Suppose we need K4AgAuSbAs (Cm) with a minimum direct gap of 1.173 eV, within 0.006 eV. Which biaxial strain in the (001) plane achieves this? Calculations with PBEsol+D3 in PySCF 2.15.1 will tell. These values were computed on structures relaxed beforehand with PBEsol. Calculations are available only at the following settings: -0.75, 0, +0.75 and +1.5 %.

To start, we try -0.75 %, which gives 1.099 eV. Our first choice was an extreme setting, and it produced a value that is too low. Only one side of the range is left to search. Running +0.75 % gives 1.156 eV. Next, a straight line through the two latest points suggests about +1.20 %. The nearest available choice, +1.5 %, yields 1.185 eV. Since +0.75 % and +1.5 % are neighbours and their results straddle 1.173 eV without either falling within the tolerance, no available setting fits. The best we can do is +1.5 %, at 1.185 eV. Drawing a straight line between the two results, the target is reached at about +1.19 %.

All of the runs discussed in the steps above are summarised in the table that follows, in the order they were made.

| strain (%) | minimum direct gap (eV) |
|---|---|
| -0.75 | 1.099 |
| 0.75 | 1.156 |
| 1.5 | 1.185 |